Among 15 crystals that contain copper, one with a transverse speed of sound of 2.54 km/s, within 0.04 km/s, was sought. Each candidate was calculated in turn with PET-MAD-S 1.6 in UPET.

Values of the volume per atom from earlier calculations are given below for all candidates.

```
candidate,volume per atom (Å³)
Al2CuAg (Imm2),14.995
CuAgSn (I4/mmm),18.419
Cu3AuSn4 (C2),19.783
Cu3Pt (Cu3Au type),12.512
ZrZnCu2Se3S (P1),22.164
InCuSe2 (P3m1),24.538
CuAuSn2 (P-3m1),20.716
Al2CuAg2 (Immm),15.448
Cu4PdSn (F-43m),13.623
NaHfCuN2 (P-4m2),15.531
Cu2AgSn (Pm),15.732
Cu2HgSiTe3Se (Cc),26.996
Sc4Zn2CuIr (R-3m),17.543
NaCuAs (P6_3/mmc),20.535
CaCuAs (P4/nmm),19.407
```

For crystals that contain copper, a larger volume per atom had mostly gone with a lower transverse speed of sound in earlier results, and this was used to decide which candidate to try.

1. The search began with NaCuAs, which gave 1.99 km/s.
2. Since the value fell short of the target, Al2CuAg, with its smaller volume per atom of 14.995 Å³, was taken next, giving 2.57 km/s.

That result was within the tolerance, and the search among the crystals ended with this one.